**A search through crystals of space group I4/mmm for a specific effective electron mass**

The question is which of 13 crystals of space group I4/mmm has an effective electron mass of 0.299 mₑ, within 0.010 mₑ. The effective electron mass is calculated with PBE in VASP 6.6.1, one candidate at a time. Before these calculations, the structures had been relaxed with a different method, PBEsol.

Previous calculations have already provided the band gap of all candidates, as shown here:

| candidate | band gap (eV) |
|---|---|
| Na2BeO2 | 2.468 |
| Sc2GaN3 | 0.398 |
| K2Na3F5 | 5.935 |
| Mg3H2Cl4 | 3.799 |
| Zr2Pb3O7 | 2.104 |
| Ba2Ca3As2O2 | 1.150 |
| Rb2MnF4 | 2.348 |
| Zr2Pb3S7 | 0.371 |
| Rb2MgF4 | 6.559 |
| K2Na3Br5 | 4.139 |
| Sr2ScNbO6 | 2.739 |
| SiO2 | 5.395 |
| K2Na3I5 | 3.663 |

A rule of thumb from earlier work on crystals of space group I4/mmm: where the band gap is larger, the effective electron mass is mostly larger. This guides the choice here.

I started with K2Na3Br5, which gives 0.351 mₑ.

That is too high, so the next candidate should have a smaller band gap: K2Na3I5, with 3.663 eV. It gives 0.299 mₑ.

So this crystal is the one, found after two runs.